To find the share of Se replaced by S that brings the density of In2CdSe4 (I-4) to 4.5 g/cm³ within 0.1 g/cm³, runs with PBEsol in SIESTA are made at several settings. Runs could be performed at 0, 25, 50, 75 and 100 % and at no other settings.

A first calculation at 75 % gives 4.8 g/cm³. A second run at 25 % is needed, because the value is too high and one run does not reveal which way to move. It gives 5.3 g/cm³. The direction was wrong. On the other side, at 100 %, the value is 4.5 g/cm³. Since this is within the tolerance of the target value, the search was complete after three runs.

The runs described above are collected in the table below, in the order in which they were carried out.

```
share replaced (%)  density (g/cm³)
75                              4.8
25                              5.3
100                             4.5
```